**Finding a crystal with a chosen work function among films that contain oxygen**

Among 15 films that contain oxygen, we search for one with a work function of 5.63 eV within 0.10 eV, calculating each candidate separately with PBEsol in VASP.

Earlier calculations give the following values of mean nearest-neighbour distance for the candidates.

| candidate | crystal structure | film | mean nearest-neighbour distance (Å) |
|---|---|---|---|
| Ag2O(11-20) | CdI2 type | 4.6 Å | 2.238 |
| TiNbO4(100) | – | 10 Å, O at the surface | 1.917 |
| Mo3Si3S2O10(100) | – | 10 Å, S at the surface | 1.863 |
| Mo2As2O(0001) | R-3m | 18.9 Å | 2.102 |
| TaWO4(110) | I4_1md | 7.4 Å | 1.946 |
| Ce2O3(0001) | – | 12 Å, O at the surface | 2.356 |
| CrO2(001) | – | 7 Å, O at the surface | 1.776 |
| Ti3O2(10-11) | R-3c | 8.4 Å | 1.998 |
| Na2LiSbO4(11-20) | P-6m2 | 9.0 Å | 1.995 |
| Fe2O3(10-11) | R-3c | 7.8 Å | 1.829 |
| HfSnO4(010) | Cmmm | 3.4 Å | 2.036 |
| Ti2NO(11-20) | R-3m | 4.5 Å | 2.012 |
| TiIrO4(010) | Cmmm | 12.9 Å | 1.938 |
| MgNiO2(001) | – | 8 Å, Ni at the surface | 2.058 |
| RuO2(100) | – | 9 Å, O at the surface | 1.911 |

The choice was guided by earlier results for films that contain oxygen, among which those with a larger mean nearest-neighbour distance mostly have a smaller work function. The first calculation, for Ce2O3(0001), gives 2.62 eV. This is too low, so a crystal with a smaller mean nearest-neighbour distance is next: RuO2(100), whose mean nearest-neighbour distance is 1.911 Å. It gives 5.66 eV. This is within the tolerance, and the search ended after two runs with this crystal.